Finding the biaxial strain in its plane that gives MoTeSe (single layer) its wanted film height

This search asks at which biaxial strain in its plane MoTeSe (single layer) reaches a film height of 3.438 Å, within 0.006 Å. SIESTA with LDA supplies the values. Only the settings 0, +1.2, +2.4 and +4.8 % are available for a run, and the search stays within them.

At 0 %, the first calculation yields 3.497 Å. The search starts at the end of the available range, but the value there is too high. As a result, every remaining candidate lies on one side, and +1.2 % comes next. It yields 3.467 Å. Drawing a straight line through the last two results, we expect the target at about +2.4 %. The closest setting we can use is +2.4 %, which yields 3.438 Å. With this value inside the tolerance, no further run is needed.